### Crystals of space group Cm: crystal with a given effective hole mass

Target: an effective hole mass of 0.320 mₑ within 0.010 mₑ. Candidates: 11 crystals of space group Cm. Calculations: PBEsol, GPAW 26.7.0 with local orbitals, one at a time. Values of band gap from earlier calculations are as follows.

| candidate | band gap (eV) |
|---|---|
| Si5Ge3 | 0.44 |
| Al3Ga2InSb6 | 0.40 |
| Al5SbAs3P | 0.91 |
| B6Sb5As | 0.70 |
| Na2HgSiTeSe3 | 0.45 |
| Al4AsP3 | 1.73 |
| Al5Sb2As3 | 0.93 |
| Zn4Te2SeS | 0.88 |
| Al3Ga2InAs6 | 0.84 |
| Al4As3P | 1.64 |
| Al3Ga2InP6 | 1.53 |

Earlier results for crystals of space group Cm show that those with a larger band gap mostly have a larger effective hole mass. This guides the choice among the candidates.

The first candidate is Al3Ga2InP6. Its effective hole mass: 0.274 mₑ.

Too low, so a crystal with a larger band gap is next: Al4As3P, with band gap 1.64 eV. It gives 0.312 mₑ.

This meets the target of 0.320 mₑ, so the search ends with this crystal.